# Finding the biaxial strain in the (001) plane that gives ZrWO5 (Pm) a chosen effective hole mass

We want the effective hole mass of ZrWO5 (Pm) at 2.021 mₑ, within 0.010 mₑ. Calculations with r2SCAN in GPAW 26.7.0 tell us which biaxial strain in the (001) plane achieves this. We restrict the search to -1, 0, +1 and +2 %, since these are the only settings at which a run is possible.

We begin at 0 %, which gives 1.962 mₑ. The value lies below the target. A single run gives no direction, so we add a second run at +1 %, which gives 2.028 mₑ. The result matches 2.021 mₑ within the tolerance, which ends the search.